For ZrS2 (CdI2 type), the biaxial strain in the (0001) plane giving a minimum direct gap of 2.085 eV, to within 0.010 eV, was sought through a series of calculations with G0W0@PBEsol in VASP 6.6.1. The geometries used here came from an earlier relaxation with PBE+D3(BJ). At no setting other than -2.4, -1.6, -0.8 and 0 % was a run possible.

At 0 %, the starting point, the result was 2.327 eV. The value from the first run was too high, and that run had already used a setting at the limit of the range. This left settings on one side only. The run with −0.8 % gave 2.254 eV. A straight line through the last two runs reached the target at about −2.65 %. The nearest available setting, −2.4 %, gave 2.083 eV. This met the tolerance, and the search stopped after three runs.